**Crystals with the Heusler structure screened for a given shear modulus**

We searched 10 crystals with the Heusler structure for one with a shear modulus of 53 GPa, within 2 GPa, calculating the shear modulus of each candidate in turn with LDA in SIESTA.

Before the search began, we collected the volume per atom of each candidate from earlier calculations, as shown in the table.

```
candidate,volume per atom (Å³)
CsNa2As,26.8
LiAlAg2,14.8
MgNi2Sn,13.7
Al2CuRh,12.8
LiGa2Ir,13.4
LiGa2Au,15.3
Li2AgGe,13.9
Al2CoCu,11.7
ZrZnAg2,16.5
NaLi2Pb,19.9
```

The choice of the next candidate followed earlier results for crystals with the Heusler structure, in which a larger volume per atom was mostly accompanied by a lower shear modulus.

1. First, NaLi2Pb was calculated, giving a shear modulus of 19 GPa.
2. That was too low, so a crystal with a smaller volume per atom came next: Al2CuRh, whose volume per atom was 12.8 Å³. It gave 61 GPa.
3. A straight line through the last two results put the target at a volume per atom of about 14.2 Å³. Of the candidates left, Li2AgGe came nearest, at 13.9 Å³, and it gave 28 GPa.
4. A linear estimate from the last two results placed the target near a volume per atom of 13.1 Å³. The closest remaining candidate was LiGa2Ir (13.4 Å³), which gave 39 GPa.

The search was closed after four runs without a result. Judging by the computed values and the rule used to choose candidates, the wanted volume per atom lay between 12.8 Å³ and 13.4 Å³. None of the untried candidates had a volume per atom in that interval. Al2CuRh's value of 61 GPa was the closest one reached.